For 16 crystals that contain nitrogen, the shear modulus is not yet known. The crystal that reaches 134.8 GPa, within 6.0 GPa, is located by calculating the candidates successively with PBEsol in VASP. For each of the candidates, the formation energy is already known from previous calculations and is shown below.

```
candidate           formation energy (eV/atom)
Sc2InBN4 (P2/m)                         -0.917
ZrSi3GeSnN8 (R3m)                       -0.707
ScAl2GaN4 (R-3m)                        -1.214
Sc5InN6 (C2/m)                          -1.696
Al2GaAs2N (I-4m2)                       -0.458
Al2InAsN2 (I-4m2)                       -0.417
ZrNb2MoN4 (P-3m1)                       -1.122
ZnGeN2 (I-42d)                          -0.336
HfTi2N3 (P-3m1)                         -1.939
CsNO3 (R3m)                             -1.136
HfV2CN2 (I4/mmm)                        -1.028
ScAl2InN4 (P-42m)                       -1.117
Y2Sc5InN8 (P4/mmm)                      -1.688
TiCdN2 (I-42d)                          -0.764
CdGeN2 (R3m)                             0.206
TaN (rock salt)                         -1.061
```

For crystals that contain nitrogen, previous results indicate that the shear modulus is mostly lower where the formation energy is higher. The choice of the next candidate is based on this trend.

The first calculation concerns ZnGeN2, and the result is 98.2 GPa.

The value lies below the target. The search therefore turns to TiCdN2, whose formation energy of -0.764 eV/atom is lower, and obtains 46.1 GPa.

The result for TiCdN2 moved away from the target, contrary to the rule of thumb. The formation energy is therefore not the only factor, and the search continues. As the result falls short of the target, the next candidate should have a lower formation energy. Y2Sc5InN8, with -1.688 eV/atom, gives 136.0 GPa.

This value agrees with the target of 134.8 GPa within the tolerance, so this crystal is the one sought.